Target estimated Vickers hardness among crystals of space group P-4m2

Among 13 crystals of space group P-4m2, one with an estimated Vickers hardness of 4.53 GPa ± 0.30 GPa is to be found. PET-MAD-S 1.6 calculations in UPET are made for one candidate at a time.

The volume per atom of each candidate, known from earlier calculations, is listed in the table below.

| candidate | volume per atom (Å³) |
|---|---|
| GaInSb2 | 31.923 |
| GeSn2C | 21.762 |
| GaInP2 | 22.866 |
| GaAlAs2 | 22.884 |
| In2AsP | 27.035 |
| AlIn5As6 | 27.413 |
| GaInAs2 | 25.571 |
| InAlN2 | 12.772 |
| Ga3AlAs4 | 22.853 |
| GaInN2 | 13.362 |
| Ge3Sn | 25.992 |
| Al4As3P | 22.307 |
| Al2GaInSb4 | 30.676 |

The candidates were chosen with the help of a trend seen in earlier results for crystals of space group P-4m2: where the volume per atom is larger, the estimated Vickers hardness is mostly lower. The first candidate is Al4As3P, for which 6.28 GPa is obtained. Too high a value is found, so the search moves to a larger volume per atom. For GaInAs2, with 25.571 Å³, 4.82 GPa is obtained. This crystal is therefore the one that was sought, and the search ends after two runs.